# Finding the biaxial strain in the (100) plane that gives ZrSb2 (Fddd) a chosen density

The question is which biaxial strain in the (100) plane brings the density of ZrSb2 (Fddd) to 7.79 g/cm³, within 0.01 g/cm³. Calculations with PBE in CP2K answer it. The available settings are -2.25, -1.5, -0.75 and 0 %. No others can be run.

The first run, at 0 %, gives 7.73 g/cm³. The value so far is too low. It is known that stretching a crystal usually lowers its density. This points to −0.75 %. The run there gave 7.80 g/cm³. This is close enough to 7.79 g/cm³. The search is complete. Between the runs, the value 7.79 g/cm³ would fall at roughly −0.643 %.